This search asks which biaxial strain in the plane normal to [001] gives Mg (hcp) a pressure of 0.6 GPa, within 0.1 GPa. The calculations are done with PBE in the unnamed code. Runs can be done at -2.5, -2, -1.5, -1, -0.5, +0.5, +1, +1.5, +2, +2.5 and +3 %, but not at any setting in between or beyond.

The search begins at -2 %, with a result of 1.2 GPa. The value we have is too high, and we know that stretching a crystal lowers the pressure in it. That points us to -0.5 %. This run gives 0.3 GPa. From a straight line through the two latest results, the target should be reached at about -1.00 %. Running at -1 %, the nearest option, gives 0.6 GPa. That falls close enough to 0.6 GPa, and the search is done.

For reference, here are all the runs in the order they were carried out.

```
strain (%)  pressure (GPa)
-2                     1.2
-0.5                   0.3
-1                     0.6
```